For HfTi3NbN5 (Imm2), the share of Ti replaced by Zr is to be found at which the lattice parameter a comes to 3.22 Å, with a tolerance of 0.01 Å. The runs are done with MACE-MPA-0 in MACE 0.3.16. Only the settings 0, 33.3, 66.7 and 100 % can be used for the runs.

A first run at 33.3 % gives 3.16 Å. The value is too low. Since the direction is not yet known, 100 % is tried next, and 3.22 Å is obtained. Since the tolerance is satisfied, the search stops at this point, after two runs.